The aim is to locate the biaxial strain in the (001) plane for which the density of HfCo2Si2 (I4/mmm) comes to 8.943 g/cm³ within 0.020 g/cm³, using PBE in VASP. We can run the calculation at -1.6, -0.8, 0, +0.8 and +1.6 % and at no other setting.

A first calculation at 0 % comes out at 8.773 g/cm³.

The value so far is too low, and since stretching a crystal usually lowers its density, the next setting to try is -1.6 %, which gives 8.953 g/cm³. This is close enough to the target of 8.943 g/cm³, and the search ends after two runs.